Tuning the volume per atom of Sr2HgB2O6 (R-3m) through the biaxial strain in the (0001) plane

We vary the biaxial strain in the (0001) plane for Sr2HgB2O6 (R-3m). The goal is a volume per atom of 13.23 Å³, within 0.02 Å³. The calculations use PBE in Quantum ESPRESSO. Settings in between cannot be run. The allowed settings are -3, -2, -1 and 0 %.

We start at 0 %. The result is 13.55 Å³. The last result was too high. The next step follows from the fact that stretching a crystal usually gives it more volume. We therefore try -2 %. The run gives 13.23 Å³. This value is close enough to the target. No further runs are needed.